Goal: an in-plane stress of -3.072 GPa for MgW (Cmmm), within 0.600 GPa, by choice of biaxial strain in the (001) plane. The runs are done with SCAN in VASP. The choice of settings is limited to -1.5, -0.75, +0.75 and +1.5 %.

We start at -1.5 % and obtain -6.917 GPa.
The value so far is too low. Since more stretching needs more tensile stress, the next run uses -0.75 %. It gives -3.330 GPa.
This falls within the tolerance. The search is complete after two runs.